One at a time, 13 crystals that contain oxygen are calculated with PBEsol in VASP 6.6.1 until one has a maximum zone-centre phonon frequency without LO shift of 1417.1 cm⁻¹, within 30.0 cm⁻¹.

Below are the candidates and their already known mean atomic mass.

```
candidate  structure  mean atomic mass (u)
Mg2TiO4        I-42d                    23
K2CaC2O6        R-3m                    22
HfSiSn2O8       Cmm2                    48
GeSnO4        I4_1/a                    43
Ge3SnO8           P2                    39
RbO            P-62m                    51
LaAgSO          P3m1                    74
Hf2GeO6        P-3m1                    58
Si3GeO8           C2                    24
CsSbP2O8         P-3                    37
Sc2O3           C2/m                    28
YScH6O6          P-6                    17
Sc2O3         P6/mmm                    28
```

For crystals that contain oxygen, earlier results link a higher mean atomic mass with a lower maximum zone-centre phonon frequency without LO shift in most cases. That trend steers the choice of candidate.

Sc2O3 (P6/mmm) is calculated first and gives 715.4 cm⁻¹. Too low. The next candidate should have a lower mean atomic mass, so YScH6O6 (17 u) is tried. It gives 3628.6 cm⁻¹. Joining the last two points with a straight line gives a mean atomic mass near 25 u. Si3GeO8, with 24 u, is nearest among the rest and gives 1162.9 cm⁻¹. A straight line through the two latest results meets the target at a mean atomic mass of about 23 u. Mg2TiO4 (23 u) is the nearest still untried, and it gives 767.3 cm⁻¹. Against the rule of thumb, Mg2TiO4 ends up further from the target. Clearly mean atomic mass is not the only factor. The search goes on. Since the value is too low, K2CaC2O6 is chosen for its lower mean atomic mass of 22 u. Its result is 1419.3 cm⁻¹. This crystal is the one sought. The search is complete after five runs.